# The formation energy of crystals that contain aluminium: a screening for a specified value

From a set of 15 crystals that contain aluminium, a crystal with a formation energy of −0.52 eV/atom, within 0.10 eV/atom, is to be found. For this, LDA calculations in CP2K are carried out on one candidate after another.

Values of the mean nearest-neighbour distance from earlier calculations are available for all candidates and are collected below.

```
candidate	structure	mean nearest-neighbour distance (Å)
Al2Ga3InSb3N3	P31m	2.1604
YAlO3	cubic perovskite	1.9668
Al4Te2SeS	Pm	2.4407
Al3B3PN5	Cm	1.5925
InAlN2	R3m	1.9367
ZrAl2O5	Cmcm	1.8714
ZrAlB4	Pmmm	1.9634
YAl4BN6	P3m1	1.8232
Al2GaAsN4	Pm	1.8958
Al2GaInSb4	Pmm2	2.6501
AlCu	R-3m	2.5512
Al3Ga4Sb7	R3m	2.6277
AlBAs2	C2/m	2.0697
Al5InPN5	P3m1	1.9362
Sc5AlN6	P31m	2.0328
```

Earlier results for crystals that contain aluminium show that those with a larger mean nearest-neighbour distance mostly have a higher formation energy. This guides the choice of candidates.

Beginning with InAlN2, the calculation yields a formation energy of −0.87 eV/atom. The result lies below the target. Moving to a larger mean nearest-neighbour distance, the next candidate is Sc5AlN6 (2.0328 Å), which gives −2.11 eV/atom. The value for Sc5AlN6 lies further from the target than before, although the rule of thumb suggested otherwise. Factors other than the mean nearest-neighbour distance therefore play a role. The search is continued. To bring the result up, a candidate with a larger mean nearest-neighbour distance is needed. The next calculation is for Al4Te2SeS, with a mean nearest-neighbour distance of 2.4407 Å, and gives −0.59 eV/atom. With this result inside the tolerance, the search identifies this crystal as the one sought.